Aim of this series: the share of Sn replaced by Hf giving SnSe2 (CdI2 type) a maximum gap near the Fermi level of 1.46 eV within 0.02 eV, found from runs with TASK in VASP 6.6.1. Before these runs, the structures had been relaxed using HSE06+D3. Only the settings 0, 5.56, 11.11 and 16.67 % were available for runs.

The first run, at 16.67 %, gave 1.05 eV. The result of the first run, made at an end of the range of settings, was too low. That left only the settings on one side. 11.11 % was tried next and gave 1.34 eV. Since the last step had not gone far enough, the next run went further, to 5.56 %, and gave 1.37 eV. The change went toward the target but did not reach it. A run further on, at 0 %, gave 1.46 eV. The search ended here, since the result was inside the tolerance. Total: four runs.

The runs were as follows, in the order they were done.

```
share replaced (%),max. gap near the Fermi level (eV)
16.67,1.05
11.11,1.34
5.56,1.37
0,1.46
```